On locating a prescribed maximum zone-centre phonon frequency without LO shift among crystals that contain oxygen

A maximum zone-centre phonon frequency without LO shift of 645.2 cm⁻¹, within 10.0 cm⁻¹, is to be found among 11 crystals that contain oxygen. Calculations with PBE in SIESTA are carried out for one candidate at a time. The bulk modulus of each candidate is known from earlier calculations and is listed in the table below.

```
candidate         structure  bulk modulus (GPa)
ScGaO3                  R32                 180
Ba2TaAlO6             Fm-3m                 161
InAgO2                 R-3m                 107
SrPbO2               P4/mmm                  87
SrZrO3     cubic perovskite                 150
YCd4AsO4             P4/mmm                  82
Na2TaNbO6            P4/mmm                 190
NaLiTa2O4             P-3m1                 152
ScInO3                  R32                 159
WMoCO                  P3m1                 245
Ba2NbAlO6             Fm-3m                 159
```

In earlier results for crystals that contain oxygen, the maximum zone-centre phonon frequency without LO shift mostly rises with the bulk modulus, a higher bulk modulus going with a higher maximum zone-centre phonon frequency without LO shift. This trend guides the selection.

The first candidate is SrPbO2, for which a maximum zone-centre phonon frequency without LO shift of 233.1 cm⁻¹ is obtained. Since the value falls short of the target, a candidate with a higher bulk modulus is chosen, namely Na2TaNbO6 (190 GPa). The calculation yields 901.9 cm⁻¹. If the last two results are joined by a straight line, the target corresponds to a bulk modulus of about 150 GPa. Among the remaining crystals, SrZrO3, at 150 GPa, lies nearest. It yields 549.9 cm⁻¹. A linear estimate from the last two results puts the target at a bulk modulus of about 161 GPa. The closest remaining candidate is Ba2TaAlO6 (161 GPa), for which 753.2 cm⁻¹ is obtained. From a straight line through the two most recent results, a bulk modulus of about 155 GPa is expected to meet the target. The next candidate is NaLiTa2O4, whose bulk modulus of 152 GPa comes closest, and the result is 649.1 cm⁻¹. The result lies within the tolerance of the target, so this is the crystal that was looked for, and the search is concluded after five runs.